**Which of the crystals that contain sulfur has the wanted band gap**

You want to know which of 11 crystals that contain sulfur comes to a band gap of 0.75 eV, give or take 0.09 eV. I work through them one at a time with LDA+SOC in GPAW 26.7.0. I relaxed the crystal structures beforehand with r2SCAN+D3(BJ), a different method from the one behind these values. I start from the known mean atomic mass of the candidates, listed here.

```
candidate	mean atomic mass (u)
W2TeS3 (Pmc2_1)	98.6
In2S3 (R-3m)	65.2
H2S (P4_2nm)	11.4
HfPtS4 (P3m1)	83.6
NbReW2S8 (Pmm2)	75.3
HfPtSe2S2 (Pm)	99.3
Ga2SeS (P6_3mc)	62.6
HfSnS4 (P3m1)	70.9
Li2S (rutile)	15.3
HfTiS4 (P3m1)	59.1
Mo2SeS3 (Pm)	61.2
```

Among crystals that contain sulfur, a higher mean atomic mass mostly goes with a smaller band gap, according to earlier results. That guides which candidate I try. My first calculation is for H2S and gives 4.19 eV. That is too high, so I take a crystal with a higher mean atomic mass next: W2TeS3, whose mean atomic mass is 98.6 u. It gives 0.71 eV. This lies within the tolerance, so the search ends with this crystal after two runs.